### Biaxial strain in the (0001) plane required for a target density in MgZnO2 (R3m)

The aim was a density of 4.30 g/cm³ for MgZnO2 (R3m), with a tolerance of 0.01 g/cm³, reached by varying the biaxial strain in the (0001) plane. All runs were done in GPAW at the PBEsol level. Runs were available for -0.75, 0, +0.75 and +1.5 %, and only for these.

The first run, at 0 %, gave 4.26 g/cm³. -0.75 % was run next and gave 4.30 g/cm³. It lay on the side indicated by physics, since stretching a crystal usually lowers its density and the value so far had been too low. This lay close enough to 4.30 g/cm³, and the search was ended after two runs.